Calculations with PBE in the unnamed code are run on one candidate at a time to find which of 16 crystals of two elements has a density of 3.0 g/cm³, within 0.5 g/cm³.

Before any calculation of the target property, the mean atomic mass of every candidate was already available, as listed below.

\begin{tabular}{lrr}
\hline
candidate & structure & mean atomic mass (u) \\
\hline
Hf2C & R-3m & 123 \\
Ba2Cu & P6/mmm & 113 \\
Sr3O & Cu3Au type & 70 \\
Al2Tl & Pmmm & 86 \\
B3I2 & Cmmm & 57 \\
Ti3Se & Cu3Au type & 56 \\
AgAu & P4/mmm & 152 \\
Mo3H & P-3m1 & 72 \\
Cu2Sb3 & P6/mmm & 98 \\
Ru2Os & P6/mmm & 131 \\
Si2C & rutile & 23 \\
NbSi & CsCl type & 60 \\
Pt2F & P6/mmm & 136 \\
CaB & CsCl type & 25 \\
CsBi3 & I4/mmm & 190 \\
Ga4P & Im-3m & 62 \\
\hline
\end{tabular}

For crystals of two elements, earlier results show that the mean atomic mass and the density mostly rise together, with a higher mean atomic mass usually meaning a higher density. This pattern guided which candidates were tried. A first calculation, for Ru2Os, returns 15.3 g/cm³. Being above the target, this calls for a lower mean atomic mass. The next candidate is therefore Si2C, whose mean atomic mass of 23 u leads to 3.1 g/cm³. That result matches the target of 3.0 g/cm³, so this crystal is the one that was sought.